The task is to determine the share of Se replaced by S that brings the lattice parameter b of MgCd4HgSe6 (Cm) to 4.23 Å, allowing a deviation of 0.01 Å. Each run is an r2SCAN calculation in VASP. Consider only 0, 33.3, 50, 83.3 and 100 %, since runs at any other setting are not possible here.

We begin at 83.3 % and obtain 4.19 Å.

Since the value is too low and one run does not fix the direction, a second point is taken at 100 %. It gives 4.15 Å.

Since the step increased the distance to the target, the next setting is 33.3 %, on the opposite side. It yields 4.27 Å.

A linear estimate based on the last two runs gives about 56 %. At 50 %, the nearest available setting, the result is 4.24 Å.

This lies within the tolerance, and the search ends.